The question is at which share of Al replaced by In the density of Al3BSb2As2 (Amm2) reaches 4.335 g/cm³, within 0.070 g/cm³. I answer it with r2SCAN calculations in VASP. My runs are limited to 0, 33.3, 66.7 and 100 %.

My first setting was 33.3 %, which gives 4.819 g/cm³.

Too high. A single run gives no direction, so I added a run at 0 % and got 4.298 g/cm³.

That meets the target within tolerance. I ended the search after two runs.

Exactly 4.335 g/cm³ would need about 2.4 %, interpolated between the runs.